This section searches 9 crystals of space group Pmm2 for a Fermi velocity of 4.777 ×10⁵ m/s within 0.080 ×10⁵ m/s. Each candidate is calculated in turn with PBE in ABINIT. Earlier calculations give the volume per atom of each candidate, as the following table lists.

| candidate | volume per atom (Å³) |
|---|---|
| Ti2CN | 10.32 |
| TaPtIrW | 15.79 |
| IrMo3 | 15.47 |
| GaSbAsN | 20.12 |
| AlGaSbN | 18.95 |
| Ag2AuRu | 16.79 |
| PtIrRuW | 14.85 |
| NbPtIrW | 15.76 |
| PtIrWMo | 15.23 |

For crystals of space group Pmm2, earlier results link a larger volume per atom to a mostly higher Fermi velocity, and the search relies on this link.

We calculate PtIrRuW first and obtain 3.280 ×10⁵ m/s. Since the result is too low, the next candidate has a larger volume per atom. We choose Ag2AuRu (16.79 Å³) and obtain 3.550 ×10⁵ m/s. We continue with AlGaSbN, whose volume per atom is larger at 18.95 Å³, because the last result is too low. This yields 7.311 ×10⁵ m/s. After three runs, the search ends without a match. The results so far and the rule that guides the search place the wanted crystal at a volume per atom between 16.79 Å³ and 18.95 Å³, yet none of the untried candidates falls in this range. The closest result is that of Ag2AuRu, at 3.550 ×10⁵ m/s.